Consider ZrRuAs (P-62m). Calculations with PBEsol in the unnamed plane-wave code are used to find the pressure at which its density equals 9.46 g/cm³, to within 0.02 g/cm³. The setting cannot be varied freely here, because results can be obtained at -2, -1, 0, 0.3, 0.7, 1.5, 3, 5, 7.5 and 10 GPa and at no other values.

Starting at 0 GPa, we find 9.21 g/cm³. So far the value is too low. Since pressure raises the density, the next setting should lie on the side that corrects this, and we therefore try 0.3 GPa, which gives 9.22 g/cm³. Drawing a straight line through the last two results, we expect the target near 7.50 GPa. We therefore run at 7.5 GPa, the closest setting available, and obtain 9.52 g/cm³. From a linear estimate through the last two runs, the target should lie near 6.06 GPa. The closest setting on offer is 5 GPa, which gives 9.42 g/cm³. The settings 5 GPa and 7.5 GPa are neighbours among those available, and the target of 9.46 g/cm³ lies between their results, yet neither result falls within the tolerance. The closer of the two is 5 GPa, with 9.42 g/cm³. A straight line drawn between the two results would reach the target at about 6.00 GPa.